### Search over biaxial strain in the (0001) plane for a target strain normal to the plane of TiFeBi2O6 (R-3)

I wanted to find the biaxial strain in the (0001) plane at which the strain normal to the plane of TiFeBi2O6 (R-3) reaches -0.845 %, within 0.200 %, using PET-OMat-S calculations in UPET 0.3.1. The available settings are limited to -3, -1.5, +1.5 and +3 %, and I have no runs at any other value.

At +3 %, the first result was -1.596 %. The last value was too low. Because a crystal that is stretched in a plane usually gets thinner across it, I chose +1.5 % for the next run, and it gave -0.905 %. The result lies within the tolerance of the target, so no further runs are needed.